The question considered here is which of 13 crystals of the Cu3Au type has a longitudinal speed of sound of 2.532 km/s, within 0.100 km/s. The longitudinal speed of sound is calculated for one candidate at a time with PET-OMAD-S in UPET 0.3.1. The volume per atom of each candidate, known from earlier calculations, is listed in the table below.

```
candidate  volume per atom (Å³)
Pd3Pb                    16.480
TiRh3                    13.685
AgRh3                    14.183
LaY3                     31.912
YIn3                     23.752
MgAu3                    16.791
Au3As                    17.406
ScPd3                    15.364
PtRu3                    13.705
Ti3Hg                    16.920
YPb3                     27.796
Ag3Pd                    16.030
Pd3Sn                    15.668
```

For crystals of the Cu3Au type, previous results indicate that the longitudinal speed of sound is mostly lower where the volume per atom is larger. The choice of the next candidate is based on this trend.

1. The search begins with ScPd3. Its longitudinal speed of sound is calculated to be 4.830 km/s.
2. As the result exceeds the target, the next candidate should have a larger volume per atom. YPb3, with 27.796 Å³, gives 2.475 km/s.

This value agrees with the target of 2.532 km/s within the tolerance, so this crystal is the one sought.